We looked for the biaxial strain in the (001) plane that brings the band gap of LiF (rock salt) to 8.969 eV, with a tolerance of 0.020 eV, using PBEsol in Quantum ESPRESSO. The calculations could be done at -1.6, -0.8, 0, +0.8 and +1.6 % only.

The first run, at -0.8 %, gives 9.213 eV. This is too high, and one run cannot tell us which way to go, so we tried 0 % next. It gives 9.140 eV. Following a straight line through the two latest points, the target should be at roughly +1.87 %. At +1.6 %, the closest setting available, we get 8.929 eV. The target lies between the results at 0 % and +1.6 %, so we tried +0.8 %, which lies between them. It gives 9.036 eV. The target of 8.969 eV lies between the results for +0.8 % and +1.6 %, which are neighbouring settings, but neither result is within the tolerance. The closest one is +1.6 % with 8.929 eV. A straight line between the two results would reach the target at about +1.30 %.